The target was a mean nearest-neighbour distance of 2.504 Å, within 0.006 Å, for Ta2S5 (C2/m), to be reached by choosing the share of S replaced by Se. The calculations were done with PBE+D3(BJ) in VASP 6.6.1. Only 0, 20, 60, 80 and 100 % were available as settings for the runs.

A first run was made at 20 %, giving 2.433 Å. The result lay below the target, and a second point was needed to find the direction. At 60 % the value was 2.465 Å. The last step went the right way but not far enough, so the next run was at 100 %, further on. It gave 2.532 Å. The straight line through the two latest points met the target at about 83 %. At 80 %, the nearest available setting, the result was 2.507 Å. Since this lay within the tolerance, the search was complete.